Finding a crystal with a target electron affinity among films that contain lead

Our question is which of 9 films that contain lead has an electron affinity of 3.82 eV, allowing a tolerance of 0.04 eV. We calculate the electron affinity with PBE in VASP, one candidate after another.

We can draw on earlier calculations here, since they give the band gap of every candidate. The table that follows summarizes them.

```json
[
  {"candidate": "Si3PbC4(11-20)", "crystal structure": "P3m1", "film": "8.1 Å", "band gap (eV)": 0.26},
  {"candidate": "SrPbTe2(11-20)", "crystal structure": "R-3m", "film": "9.4 Å", "band gap (eV)": 1.62},
  {"candidate": "SnPbTeSe(11-20)", "crystal structure": "R3m", "film": "6.7 Å", "band gap (eV)": 0.49},
  {"candidate": "Pb2SeS(110)", "crystal structure": "P4/mmm", "film": "6.0 Å", "band gap (eV)": 1.44},
  {"candidate": "Pb3SeS2(100)", "crystal structure": "Imm2", "film": "4.3 Å", "band gap (eV)": 1.73},
  {"candidate": "Sn2Pb3SeS4(11-20)", "crystal structure": "R3m", "film": "4.2 Å", "band gap (eV)": 1.45},
  {"candidate": "Pb6Se5S(010)", "crystal structure": "C2/m", "film": "19.7 Å", "band gap (eV)": 0.35},
  {"candidate": "Pb5Se4S(010)", "crystal structure": "Immm", "film": "12.4 Å", "band gap (eV)": 1.07},
  {"candidate": "Ca2PbO4(010)", "crystal structure": "Pbam", "film": "5.0 Å", "band gap (eV)": 1.75}
]
```

A helpful pattern comes from earlier results for films that contain lead: when the band gap is larger, the electron affinity is mostly smaller. We use this to decide where to look.

We begin with Pb3SeS2(100), whose electron affinity comes out as 3.21 eV. That falls short of the target, so we move to a smaller band gap and calculate Pb5Se4S(010) (1.07 eV). The result is 3.45 eV. This is too low, so we next try a crystal with a smaller band gap: SnPbTeSe(11-20), whose band gap is 0.49 eV. It gives 3.98 eV. At this point the search has come to an end without a match. Judging from the results so far and the rule that guided the search, the crystal we are looking for should have a band gap between 0.49 eV and 1.07 eV. However, none of the candidates we have not yet tried falls in that range, so there is nothing left to test. The closest result we obtained was that of SnPbTeSe(11-20), at 3.98 eV, after three runs in total.